Finding the biaxial strain in the (0001) plane that gives VMoN2 (P-6m2) the wanted volume per atom

The question is at which biaxial strain in the (0001) plane the volume per atom of VMoN2 (P-6m2) comes to 8.91 Å³, within 0.02 Å³. It is settled by LDA calculations run in SIESTA. We can run at -1, 0, +1 and +2 %, nothing in between.

A first calculation at +2 % yields 9.30 Å³. Current result too high, and stretching a crystal usually gives it more volume, so the search moves to 0 %. Result: 9.03 Å³.

A straight line through the last two runs reaches the target at about -0.9 %. The nearest available setting is -1 %, which gives 8.90 Å³. This is within the tolerance, so the search ends.

All runs above, in order of execution:

```
strain (%),volume per atom (Å³)
2,9.30
0,9.03
-1,8.90
```